Biaxial strain in the (001) plane required for a target minimum optical phonon frequency in ThPd2Si2 (I4/mmm)

This search looks for the biaxial strain in the (001) plane that gives ThPd2Si2 (I4/mmm) a minimum optical phonon frequency of 71.42 cm⁻¹, with a tolerance of 2.00 cm⁻¹. All runs use SevenNet-l3i5 in SevenNet. Runs are available only at 0, +0.8, +1.6 and +2.4 %.

The search starts at 0 %, which gives 92.37 cm⁻¹.

The starting setting lay at the limit of the range, and its value exceeded the target. All remaining candidates lay on one side of it. +1.6 % was tried next and gave 72.37 cm⁻¹. The target of 71.42 cm⁻¹ is met within the tolerance, and the search is complete.